Target: a lattice parameter a of 3.6940 Å for Ga3InSe3S (P3m1), within 0.0050 Å. The pressure is varied in LDA runs with CP2K. The only available settings are 0, 1.5, 3, 4.5 and 6 GPa.

Starting at 4.5 GPa gives 3.6580 Å. The current result is too low. This points to 3 GPa, because pressure usually shortens the lattice parameters, and the run at 3 GPa gives 3.6828 Å. The step helped but was too small, so 1.5 GPa is tried next and gives 3.7094 Å. No setting meets the target 3.6940 Å. The neighbouring settings 1.5 GPa and 3 GPa bracket it without either result falling within tolerance, and 3 GPa comes closest with 3.6828 Å. Linear interpolation between them puts the target near 2.4 GPa.